Picking one of the crystals of three elements by its density

Which of 11 crystals of three elements has a density of 10.034 g/cm³, within 0.300 g/cm³? To find out, we calculate the density for one candidate after another with PBE in VASP.

For guidance, the table below gives the known mean atomic mass of each candidate.

| candidate | structure | mean atomic mass (u) |
|---|---|---|
| VSi2C3 | P3m1 | 23.86 |
| Sc2Ni3S2 | R-3m | 47.16 |
| LuRh2As2 | P4/nmm | 106.13 |
| ZnSnO3 | Ibam | 46.42 |
| Na2LiSn | P6_3/mmc | 42.91 |
| LiZn3B | P6/mmm | 42.78 |
| Co10NiAg | P3m1 | 62.99 |
| MgFeO2 | Pmmm | 28.04 |
| MnTlO3 | R3c | 61.46 |
| KNaSe | half-Heusler | 47.02 |
| CaLa2Ti | P-3m1 | 91.44 |

The choice is guided by a pattern seen in earlier results for crystals of three elements: a higher mean atomic mass mostly comes with a higher density.

A first calculation for MnTlO3 gives a density of 8.835 g/cm³. Below target. A candidate with a higher mean atomic mass is taken: Co10NiAg, mean atomic mass = 62.99 u, giving 9.092 g/cm³. Because the result is too low, we choose CaLa2Ti next, whose mean atomic mass of 91.44 u is higher. Its value is 4.671 g/cm³. The value for CaLa2Ti moved against the expected direction, so the mean atomic mass is not all that counts here. We proceed with the remaining candidates. Because the result is too low, we choose LuRh2As2 next, whose mean atomic mass of 106.13 u is higher. Its value is 9.973 g/cm³. This is the crystal we were looking for, so the search ends here, after four runs.